Task: find the uniaxial strain along z that brings the shortest interatomic distance of Ag2O (Pn-3m) to 2.026 Å (tolerance 0.001 Å). Method: PBEsol, program: the unnamed code. The set of settings for which results can be obtained is limited to -3, -2.4, -1.8, -1.2, -0.6 and 0 %.

The first run, at 0 %, gives 2.038 Å. The value so far is too high. Since stretching a crystal usually moves its atoms apart, the next run uses −0.6 %. It gives 2.034 Å. A straight line through the last two runs reaches the target at about −1.80 %. The nearest available setting is −1.8 %, which gives 2.026 Å. The result lies within the tolerance, and the search stops here, after three runs.